**A search among point defects in crystals that contain zirconium for a chosen defect formation energy**

My question here is which of 8 point defects in crystals that contain zirconium reaches a defect formation energy of 16.7 eV, with a tolerance of 0.1 eV. I answered it by calculating candidates one after another with PET-OMat-S+D3(BJ) in UPET.

I begin with the outward shift of the neighbours of the candidates, known from earlier calculations and given in the table below.

| candidate | crystal structure | defect | mean outward shift of neighbours (Å) |
|---|---|---|---|
| ZrTi2S6 | P-3m1 | S vacancy (site 1 of 3), cell of 35 atoms | 0.039 |
| ZrCdSb2 | P3m1 | Sb vacancy (8-fold site), cell of 35 atoms | -0.304 |
| ZrHfSe4 | P-3m1 | Hf-on-Zr antisite, +1.5% biaxial strain in the (0001) plane, cell of 24 atoms | -0.018 |
| ZrSnSe4 | P-3m1 | Se vacancy (site 1 of 4), cell of 35 atoms | 0.065 |
| ZrSnSe2S2 | P3m1 | Se-on-S antisite (next to 3 Zr), cell of 24 atoms | 0.030 |
| ZrO2 | P4_2/nmc | Zr vacancy, cell of 23 atoms | 0.084 |
| ZrSnSeS3 | P3m1 | S vacancy (site 2 of 3), cell of 23 atoms | 0.074 |
| BaZrO3 | cubic perovskite | Zr-on-Ba antisite, cell of 40 atoms | -0.042 |

Among point defects in crystals that contain zirconium, a larger outward shift of the neighbours has mostly gone together with a higher defect formation energy in earlier results, and I let this guide my choice. The search starts with the S vacancy in ZrSnSeS3. Its defect formation energy is 3.8 eV. Since the value falls short of the target, the next candidate should have a larger outward shift of the neighbours. I chose the Zr vacancy in ZrO2 (0.084 Å) and obtained 16.7 eV. This crystal is the one sought, and two runs were enough to find it.